The aim is to find the biaxial strain in the (0001) plane at which TaSiC2 (P3m1) has a density of 7.595 g/cm³, to within 0.020 g/cm³. The runs use PET-OMat-S in UPET 0.3.1. Only a fixed set of settings can be run here: 0, +1, +2 and +3 %.

Run one is at +1 % and yields 7.690 g/cm³. The value so far is too high. Since stretching a crystal usually lowers its density, the next setting to try is +2 %. It gives 7.593 g/cm³. That is within the tolerance, so the search stops here. If exactly 7.595 g/cm³ is wanted, interpolation between runs points to about +1.98 %.